**Finding a crystal with a given change in volume per atom among chlorine-doped crystals**

The question here is which of 16 chlorine-doped crystals has a change in volume per atom of -2.801 %, within 0.200 %. The change in volume per atom is calculated with PBEsol in the unnamed code, one candidate at a time. Earlier calculations give the distance to the site's neighbours for every candidate, as shown in the following table.

\begin{tabular}{lrrr}
\hline
candidate & crystal structure & defect & mean distance to neighbours (Å) \\
\hline
LiMg6MnO8 & P4/mmm & Cl-doped, cell of 32 atoms & 2.32 \\
CsBe2BO3F2 & R32 & Cl-doped, cell of 36 atoms & 1.79 \\
WN & WC type & Cl-doped, cell of 36 atoms & 2.35 \\
MgSb2O6 & P4\_2/mnm & Cl-doped, cell of 36 atoms & 2.39 \\
TlAg2I3 & Cmcm & Cl-doped, cell of 24 atoms & 2.53 \\
TaAlO4 & C2/m & Cl-doped, cell of 36 atoms & 2.47 \\
CuInS2 & I-42d & Cl-doped, cell of 32 atoms & 2.70 \\
La3GaO & Pm-3m & Cl-doped, cell of 40 atoms & 2.64 \\
SrTiO3 & cubic perovskite & Cl-doped, cell of 40 atoms & 2.24 \\
TiSnSe & P3m1 & Cl-doped, cell of 27 atoms & 2.39 \\
Ba3TiTa2O9 & P-3m1 & Cl-doped, cell of 45 atoms & 2.39 \\
In2FeS4 & spinel & Cl-doped, cell of 28 atoms & 2.33 \\
InSe & Pnnm & Cl-doped, cell of 32 atoms & 2.85 \\
HfCu2Se3 & C2/m & Cl-doped, cell of 24 atoms & 2.81 \\
NbVIr2O8 & Pmmm & Cl-doped, cell of 24 atoms & 2.29 \\
CsAg3S2 & C2/m & Cl-doped, cell of 36 atoms & 2.91 \\
\hline
\end{tabular}

We rely on a trend seen in earlier results for chlorine-doped crystals. Those with a larger distance to the site's neighbours mostly have a smaller change in volume per atom.

For the first candidate, Cl-doped SrTiO3, the change in volume per atom comes out as 3.286 %.

Since the result exceeds the target, the next choice is Cl-doped InSe, whose distance to the site's neighbours of 2.85 Å is larger. It yields -2.821 %.

That matches the target of -2.801 %, so this crystal is the one sought.